Control of the lattice parameter a of MgCo4Ge (P-6m2) by the pressure

At which pressure does the lattice parameter a of MgCo4Ge (P-6m2) reach 4.09 Å, within 0.01 Å? MACE-MPA-0 calculations in MACE 0.3.16 answer this. Calculations are available only at the following settings: 0, 5, 10 and 15 GPa.

Starting at 0 GPa, the value comes out as 4.13 Å. It is known that pressure usually shortens the lattice parameters. As the value is too high, the search moves to 5 GPa and obtains 4.09 Å. With this value inside the tolerance, the search is complete after two runs.